We sought the share of Ge replaced by C at which the volume per atom of Si3Ge4Sn (Cm) reaches 16.6 Å³, within 0.6 Å³, using PBEsol calculations in GPAW. Only the settings 0, 25, 50, 75 and 100 % can be computed.

At 75 %, the first calculation gave 14.2 Å³. The result fell short of the target. A second run at 50 % was needed to see which way to move, and it gave 16.4 Å³. This lies within the tolerance of the target value. No further runs are needed.